We looked for the biaxial strain in the (001) plane at which TiSiO4 (Cmmm) has a mean nearest-neighbour distance of 1.8331 Å, to within 0.0009 Å, using PBE in VASP. Only the settings -0.8, 0, +0.8 and +1.6 % were available for the runs.

The first run, at 0 %, gave 1.8403 Å.
Because stretching a crystal usually moves its atoms apart and the last result was too high, the next setting followed directly: -0.8 %. Its run gave 1.8331 Å.
This was close enough to 1.8331 Å, which ended the search after two runs.